### Search among crystals that contain hafnium for a given band gap

We screen 8 crystals that contain hafnium for a band gap of 2.0 eV, within 0.1 eV, calculating one candidate after another with LDA in GPAW. All structures had been relaxed with r2SCAN+D3(BJ) before these calculations.

The mean atomic mass of each candidate is already known:

\begin{tabular}{lr}
\hline
candidate & mean atomic mass (u) \\
\hline
HfTiSe3S (C2/m) & 82.6 \\
Hf2TiSe6 (C2/m) & 97.6 \\
MgHfO3 (P4mm) & 50.2 \\
Zr2HfTiSe8 (P2/m) & 86.7 \\
HfCl4 (P2/c) & 64.1 \\
Hf2Sn2SeS7 (P3m1) & 74.8 \\
ZrHfSe2S2 (Cm) & 82.0 \\
HfPt3Se5S3 (Pm) & 104.6 \\
\hline
\end{tabular}

Among crystals that contain hafnium, a higher mean atomic mass has mostly gone with a smaller band gap in earlier results. The search uses this as a guide.

First, Hf2TiSe6 is calculated: 0.0 eV.

Too low, so we move to a lower mean atomic mass: Hf2Sn2SeS7, with 74.8 u, gives 0.6 eV.

This is too low, so a crystal with a lower mean atomic mass is next: MgHfO3, at 50.2 u. It gives 2.0 eV.

The result is within tolerance, and the search ends with this crystal after three runs.